Tuning the mean nearest-neighbour distance of Sr3HfTi2O9 (P4/mmm) by varying the biaxial strain in the (110) plane

In this example, the biaxial strain in the (110) plane is sought at which the mean nearest-neighbour distance of Sr3HfTi2O9 (P4/mmm) reaches 2.1184 Å, within 0.0020 Å. The question is answered by calculations with r2SCAN in VASP. The choice of settings is limited, since a run can be set up only at -1.6, -0.8, 0, +0.8 and +1.6 %.

First, the calculation is run at +0.8 %, giving 2.1367 Å. The result obtained so far is too high. This can be corrected by using the fact that stretching a crystal usually moves its atoms apart. On that basis 0 % is chosen, giving 2.1281 Å. The next setting is found with a straight line through the last two runs, which meets the target at about -0.90 %. At -0.8 %, the nearest setting available, a value of 2.1196 Å is obtained. The result is close enough to the target, 2.1184 Å, and no further runs are needed. In total, three runs were made.

For reference, every run made so far is given below, in order.

| strain (%) | mean nearest-neighbour distance (Å) |
|---|---|
| 0.8 | 2.1367 |
| 0 | 2.1281 |
| -0.8 | 2.1196 |